This section searches for the strain along [110] under uniaxial stress that gives MgAuSn (half-Heusler) a density of 8.527 g/cm³, within 0.006 g/cm³, using PET-OMAD-S in UPET. Runs are limited to -1.2, 0, +1.2 and +2.4 %, and no other setting can be chosen.

At 0 %, the first calculation gives 8.567 g/cm³. The next run uses +2.4 %. It was chosen because the value so far is too high and because stretching a crystal usually lowers its density. The result is 8.477 g/cm³. A straight line through the last two runs reaches the target at about +1.1 %. The nearest setting available is +1.2 %, which gives 8.523 g/cm³. Since this is close enough to 8.527 g/cm³, within the tolerance, no further runs are needed. The search took three runs in total.